### Search for the pressure at which Sb (R-3m) reaches a given mean nearest-neighbour distance

Goal: a mean nearest-neighbour distance of 2.9098 Å for Sb (R-3m), within 0.0007 Å, by varying the pressure. All runs use PBEsol in the unnamed code. Each run must use one of the following settings: 0, 0.5, 1 and 2 GPa.

Starting at 1 GPa, the result is 2.9171 Å.

With the value too high, the search moves toward 2 GPa because pressure usually brings the atoms closer together. That run gives 2.9102 Å.

That is close enough to 2.9098 Å, and no further runs are made.